For VWS4 (single layer), the biaxial strain in its plane giving a mean nearest-neighbour distance of 2.3967 Å, within 0.0010 Å, is located through SevenNet-0 calculations in SevenNet 0.13.0. The answer must come from runs at 0, +0.8, +1.6 and +2.4 %, since these are the only settings that can be computed.

The search begins at 0 %, with a result of 2.3839 Å.

The current value is too low, and stretching a crystal usually moves its atoms apart. The search therefore moves to +0.8 %. The result there is 2.3901 Å.

A linear estimate from the last two runs puts the target at about +1.65 %. The run at +1.6 %, the closest setting, gives 2.3969 Å.

The result lies within the tolerance, and no further runs are needed.